### Finding the biaxial strain in the (100) plane that gives In2SiGeO7 (Cm) a desired minimum direct gap

For In2SiGeO7 (Cm), the biaxial strain in the (100) plane is sought at which its minimum direct gap comes to 2.137 eV, within 0.010 eV, by means of PBE calculations performed with the unnamed plane-wave code. Calculations are available only at -1.5, -0.75, 0, +0.75 and +1.5 %, so the answer can be given only in terms of these settings.

At 0 %, the initial run produces 2.256 eV. With the value too high and only one point available, it is unclear which way the setting should move, so a further run is made at +0.75 %, where the result is 2.200 eV.

From a straight line through the last two results, the target should be reached at about +1.59 %, and the run at the nearest available setting, +1.5 %, yields 2.143 eV. With this value inside the tolerance, the search is complete, having taken three runs in total.